The question is at which pressure the lattice parameter a of LaTe (rock salt) comes to 6.3969 Å, within 0.0070 Å. The runs use r2SCAN in the unnamed code. Only the settings 0, 1.5, 3 and 4.5 GPa can be computed.

The search starts at 0 GPa. The result is 6.4967 Å. Result so far: too high. From physics, pressure usually shortens the lattice parameters. The search therefore continues with 3 GPa, which gives 6.3962 Å. The target 6.3969 Å is met within the tolerance. The search ends here.